This search covers 10 crystals of space group Imm2. The target is a mean nearest-neighbour distance of 2.640 Å, within 0.030 Å. We run PBEsol in Quantum ESPRESSO 7.5 for one candidate at a time.

The mean atomic mass of each candidate is already known. It is listed below.

| candidate | mean atomic mass (u) |
|---|---|
| HfSi2Ge2C | 65.32 |
| Al2In5As6P | 79.18 |
| Mg2Zn3O5 | 32.47 |
| AlIn4Sb3P2 | 91.35 |
| AlIn2Sb2As | 95.84 |
| V3Co2RuSi3 | 50.67 |
| TiNbO4 | 34.13 |
| BaSrTi2O6 | 41.67 |
| Zn4Cd3O7 | 50.77 |
| AlGaCu2O4 | 35.97 |

Among crystals of space group Imm2, the mean nearest-neighbour distance is mostly larger where the mean atomic mass is higher. This is known from earlier results. We choose candidates with it in mind. Candidate 1 is BaSrTi2O6. We get a mean nearest-neighbour distance of 2.063 Å. The result is too low, so we go to a higher mean atomic mass. The next candidate is Al2In5As6P (mean atomic mass 79.18 u). We get 2.556 Å. The linear estimate for the mean atomic mass is about 85.57 u. No crystal left matches it exactly. AlIn4Sb3P2 comes closest with 91.35 u and gives 2.646 Å. This is the crystal we were looking for.